For Mg2Zn3O5 (Cm), we vary the share of Zn replaced by Cd until the formation energy matches -2.05 eV/atom within 0.01 eV/atom. All runs use MACE-MPA-0 in MACE 0.3.16. The available settings are limited to 0, 33.3, 66.7 and 100 %.

We start at 33.3 % and obtain -1.95 eV/atom. This is too high, and a single run does not show which way to go, so we add a run at 100 %. It gives -1.77 eV/atom. The value moves away from the target. We therefore turn to 0 %, on the opposite side, and obtain -2.05 eV/atom. This satisfies the tolerance, and the search concludes.